**Finding the pressure that gives HfCo7 (P4/mmm) a wanted volume per atom**

Question: what pressure gives HfCo7 (P4/mmm) a volume per atom of 11.21 Å³, within 0.01 Å³? Runs at several settings with PBEsol in the unnamed plane-wave code answer it. The calculations are limited to 0, 0.3, 0.7, 1.5, 3 and 5 GPa, and no other settings are possible.

At 0.7 GPa the result is 11.43 Å³. So far the result is too high. From physics we know that pressure lowers the volume per atom. Following that, the next run is at 5 GPa, which gives 11.21 Å³. With this, the target 11.21 Å³ is met within the tolerance. The search is complete.